**Adjustment of strain along [100] under uniaxial stress to meet a transverse strain specification for CoAg3 (Pmm2)**

To find the strain along [100] under uniaxial stress that brings the transverse strain of CoAg3 (Pmm2) to 0.982 % (within 0.100 %), a series of EAM calculations was run in LAMMPS 22 Jul 2025. Only the following settings can be checked: -3, -1.5, +1.5 and +3 %.

Starting at +3 % yields −1.001 %. So far the value is too low, and a crystal that is stretched in one direction usually shrinks across it. On that basis +1.5 % is next. Outcome: −0.501 %.

From the last two points, a linear estimate places the target at about −2.9 %. The run at −3 %, the closest setting, returns 0.991 %. Since this is within tolerance, the search ends after three runs.